Using PBE in GPAW 26.7.0, we vary the biaxial strain in the (001) plane for KHf2BiO6 (Amm2) until its minimum direct gap comes to 3.671 eV, within 0.020 eV. Only the settings 0, +1.5, +3 and +4.5 % are available for runs.

Starting at +3 %, we get 3.623 eV. This is too low, and one run does not tell us which way to go. A second run at 0 % gives 3.835 eV. The runs at 0 % and +3 % bracket the target. A run at +1.5 %, between the two, gives 3.734 eV. Neither +1.5 % nor +3 % gives a result within the tolerance, although the target of 3.671 eV lies between them and no setting lies between the two. Of these, +3 % is closest, with 3.623 eV. Drawing a straight line between the two results, the target would be reached at about +2.4 %.

The runs described above are listed here in the sequence in which they were done.

| strain (%) | minimum direct gap (eV) |
|---|---|
| 3 | 3.623 |
| 0 | 3.835 |
| 1.5 | 3.734 |